At which pressure does NaNO2 (Imm2) reach a band gap of 2.167 eV, within 0.020 eV? This is determined by calculations with AM05 in ABINIT. All structures had been relaxed beforehand using PBEsol. No runs are provided outside the set 0, 2.5, 5 and 10 GPa.

A first calculation at 0 GPa gives 2.355 eV. Result of the first run, at an extreme setting: too high. Settings on one side are therefore excluded, and 5 GPa is run next. It gives 2.176 eV. That lies within the tolerance, so no further runs are made.